This search finds the biaxial strain in the (001) plane for which AlSb (zinc blende) reaches a minimum direct gap of 1.44 eV, with a tolerance of 0.01 eV. Runs use PBEsol in FLEUR. Permitted settings for the runs are 0, +0.5, +1 and +1.5 %. Intermediate values are not available.

Run 1 is at 0 %: 1.48 eV.

The first run already used a setting at the end of the range, and its value came out too high. That leaves only the settings on one side of it, so the next run uses +1 %. It gives 1.34 eV.

The last two runs, joined by a straight line, meet the target at roughly +0.29 %. The next run is at +0.5 %: 1.41 eV.

Look at 0 % and +0.5 %. No other setting lies between them. The target of 1.44 eV falls between their results. But both results miss the tolerance. So the search ends with +0.5 % as the closest, at 1.41 eV. Drawing a straight line between the two results gives about +0.29 %.

All runs are collected in the following table in the order of execution.

```
strain (%),minimum direct gap (eV)
0,1.48
1,1.34
0.5,1.41
```